My aim was to find a crystal among 14 crystals that contain aluminium with an estimated Vickers hardness of 4.6 GPa, allowing a deviation of 0.2 GPa. Each candidate was calculated separately with PET-OMAD-S in UPET.

Earlier calculations give the formation energy for every candidate. I list them below.

```
candidate           formation energy (eV/atom)
Al3In3AsP5 (Cm)                        -0.3547
Al2GaSb2As (I-4m2)                     -0.2003
AlP (zinc blende)                      -0.5693
AlGa3In2N6 (P3m1)                      -0.4834
Al6SbAs4P (Cm)                         -0.3846
GaAlAs2 (P3m1)                         -0.3650
AlGa4In3As8 (Pm)                       -0.2683
AlGa2InAs2N2 (Cm)                      -0.2476
AlGa2InSb4 (P-42m)                     -0.0993
AlAs (P4_2/mnm)                        -0.3638
Al2GaIn3Sb6 (C2)                       -0.0876
Al5AsP4 (I-4)                          -0.5403
Al2BAs2P (Imm2)                        -0.2124
AlIn4Sb2As3 (R3m)                      -0.1538
```

Since earlier results for crystals that contain aluminium show that a higher formation energy mostly means a lower estimated Vickers hardness, I used the formation energy to decide where to look next. My first calculation was for Al5AsP4, with a result of 6.2 GPa. To bring the result down, I went to Al6SbAs4P, which has a higher formation energy (-0.3846 eV/atom). Its result was 5.4 GPa. A linear estimate from the last two results pointed to a formation energy of about -0.2289 eV/atom. I picked Al2BAs2P, with -0.2124 eV/atom, as the closest remaining crystal and obtained 7.6 GPa. For Al2BAs2P, the value went in the wrong direction, which shows that the formation energy alone does not decide the result. I kept on with the search. Because the result was too high, I looked for a higher formation energy and chose AlGa2InSb4 at -0.0993 eV/atom. I got 3.9 GPa. From a linear estimate based on the last two results, the target should lie near a formation energy of -0.1207 eV/atom. The closest remaining candidate was AlIn4Sb2As3, at -0.1538 eV/atom, which gave 3.5 GPa. The result of AlIn4Sb2As3 went against the trend I had assumed, which means the formation energy does not explain everything. I continued with the remaining candidates. Because the result was too low, I looked for a lower formation energy and chose Al2GaSb2As at -0.2003 eV/atom. I got 4.5 GPa. I took this crystal as the answer, having made six runs.